Finding the strain along a shortest lattice vector under uniaxial stress that sets the mean nearest-neighbour distance of HfSnS4 (single layer)

Task: find the strain along a shortest lattice vector under uniaxial stress at which HfSnS4 (single layer) has a mean nearest-neighbour distance of 2.5636 Å, within 0.0010 Å. The runs use PBEsol in GPAW 26.7.0. The available settings are 0, +1.5, +3 and +4.5 %, and no others.

The first run is at 0 %. It gives 2.5398 Å. The value so far is too low. We know that stretching a crystal usually moves its atoms apart. So the next setting is +3 %. It gives 2.5609 Å. The last step went the right way, but not far enough. The next run is at +4.5 %, further on. It gives 2.5641 Å. This is within the tolerance of the target value. We stop here after three runs.